The aim here is to find the pressure at which Sr2HfSnO6 (P4/mmm) has a volume per atom of 13.252 Å³, give or take 0.050 Å³. Each run uses PET-OMAD-S in UPET 0.3.1. Runs can be done only at 0, 4, 8 and 16 GPa, and at no other settings.

At 0 GPa, the first result is 13.562 Å³.

So far the result is too high, and pressure lowers the volume per atom. That points to 8 GPa, and the run there gives 12.963 Å³.

A straight line through the last two runs reaches the target at about 4.1 GPa. The nearest available setting is 4 GPa, which gives 13.245 Å³.

This is close enough to 13.252 Å³, and the search ends.

For reference, the runs described so far are collected below in the order in which they were made.

| pressure (GPa) | volume per atom (Å³) |
|---|---|
| 0 | 13.562 |
| 8 | 12.963 |
| 4 | 13.245 |